Target lattice parameter a for Mg2Zn3O5 (Cm) and the share of Zn replaced by Cd that yields it

The lattice parameter a of Mg2Zn3O5 (Cm) depends on the share of Zn replaced by Cd. Which share of Zn replaced by Cd gives 10.6610 Å, within 0.0400 Å? PBEsol calculations in VASP 6.6.1 are used to find out. Runs are available only at 0, 33.3, 66.7 and 100 %.

The first run is at 66.7 %. It gives 11.2283 Å. The value is above the target. With one run the direction is not known, so the second run is at 33.3 %. Result: 10.9173 Å. A linear estimate from the last two runs puts the target at about 6 %. The next run is at 0 %, the nearest setting. Result: 10.6697 Å. That is close enough to 10.6610 Å. Search done after three runs.